## Which of the crystals of space group P2_1/c has the minimum direct gap we are after?

Which of 8 crystals of space group P2_1/c has a minimum direct gap of 1.9 eV, within 0.1 eV? To find out, we calculate the minimum direct gap with PW91 in GPAW, one candidate at a time. For the geometry, an earlier relaxation with PBEsol was used.

What we already know is the mean atomic mass of each crystal:

```
candidate	mean atomic mass (u)
PbTe2O6	62.04
SiTe2O6	42.14
GeTe2O6	47.09
ZrO2	41.07
ZrSe2	83.06
ZrS2	51.78
SnTe2O6	52.21
CuTe2I	111.41
```

Among crystals of space group P2_1/c, a higher mean atomic mass has mostly gone together with a smaller minimum direct gap in earlier results. That helps decide which candidate to try. The search begins with GeTe2O6, giving 3.9 eV. That is too high, so the next pick has a higher mean atomic mass: ZrSe2, at 83.06 u. It gives 0.6 eV. The last two results, joined by a straight line, reach the target at a mean atomic mass of about 68.89 u. Among the remaining crystals, PbTe2O6 is nearest with 62.04 u, giving 1.9 eV. So this is the crystal we set out to find, and it took three runs to get there.